Finding the biaxial strain in the (001) plane at which GaIn2As3 (I-4m2) reached a chosen density

Our goal was a density of 5.18 g/cm³, within 0.01 g/cm³, for GaIn2As3 (I-4m2). The question was which biaxial strain in the (001) plane gave this, and we found out by calculation with PET-OMat-S in UPET 0.3.1. We could only run calculations at -1.2, 0, +1.2 and +2.4 %, so we limited the search to these settings.

We began with a run at 0 %, which gave 5.24 g/cm³.

We were too high at this stage. Since stretching a crystal usually lowers its density, we moved to +2.4 %, on the side that should correct this. That run gave 5.13 g/cm³.

A linear estimate from the last two runs put the target near +1.3 %. We used +1.2 %, the closest setting we could take, and obtained 5.19 g/cm³.

This was within the tolerance, so the search stopped here.